Sought among 11 films that contain gold: an electron affinity of 1.615 eV, within 0.100 eV. Candidates are calculated one at a time with PBEsol in VASP.

The band gap of the candidates, from earlier calculations:

| candidate | crystal structure | film | band gap (eV) |
|---|---|---|---|
| AgAuS(100) | Cmcm | 4.5 Å | 2.1 |
| CsAuO(100) | Cmcm | 11.6 Å | 1.3 |
| InAuSb2(11-20) | P3m1 | 6.4 Å | 0.2 |
| K3AuGe4(100) | Pmmn | 13.1 Å | 0.6 |
| AlAuTe2(11-20) | P3m1 | 6.6 Å | 0.5 |
| Cu4Au2S3(001) | – | 8 Å, Au at the surface | 0.9 |
| RbAuS(100) | – | 10 Å, Au at the surface | 1.8 |
| AuGe2SbTe5(11-20) | P3m1 | 4.2 Å | 0.4 |
| ScAuO2(10-10) | P6_3/mmc | 11.2 Å | 1.9 |
| AlAuS3(010) | Cc | 11.3 Å | 0.7 |
| Li2AlAuAs2(11-20) | R3m | 4.3 Å | 1.8 |

Among films that contain gold, those with a larger band gap have mostly had a smaller electron affinity in earlier results, which guides the search.

First candidate: K3AuGe4(100), 2.493 eV. The result is too high, which points to a larger band gap. The next candidate is therefore CsAuO(100), with a band gap of 1.3 eV, and it gives 1.588 eV. Close enough to 1.615 eV, so this is the crystal sought.